The task is to find, among 12 crystals of space group I4/mmm, one with an elastic constant C13 of 98 GPa to within 4 GPa. Candidates are calculated one by one with PET-MAD-S 1.6 in UPET 0.3.1. Values of the mean nearest-neighbour distance from earlier calculations are given for each candidate in the table below.

| candidate | mean nearest-neighbour distance (Å) |
|---|---|
| YNi2Si2 | 2.44 |
| Al3Mo | 2.66 |
| Ti2NbCN2 | 2.14 |
| BaSn2P2 | 2.88 |
| Nb2Ru | 2.78 |
| Nb7V | 2.83 |
| Ti2AlCu | 2.76 |
| GaPb4 | 3.32 |
| ZrHf2Ti2N5 | 2.19 |
| Li3AuI4 | 2.93 |
| Hf4CN2 | 2.24 |
| GaCu2 | 2.54 |

Among crystals of space group I4/mmm, a larger mean nearest-neighbour distance has mostly gone with a lower elastic constant C13 in earlier results, and the choice is guided by this. Starting with GaPb4, one obtains 41 GPa. The result falls short of the target. The next candidate is therefore Nb2Ru, whose mean nearest-neighbour distance is smaller at 2.78 Å, and it yields 124 GPa. A straight line through the last two results puts the target at a mean nearest-neighbour distance of about 2.95 Å. Of the candidates left, Li3AuI4 comes nearest (2.93 Å), and it gives 17 GPa. Linear estimation from the last two results points to a mean nearest-neighbour distance near 2.82 Å. Nb7V, whose mean nearest-neighbour distance is 2.83 Å, is the closest left, and it gives 96 GPa. This crystal meets the target within the tolerance and is the one sought, found after four runs.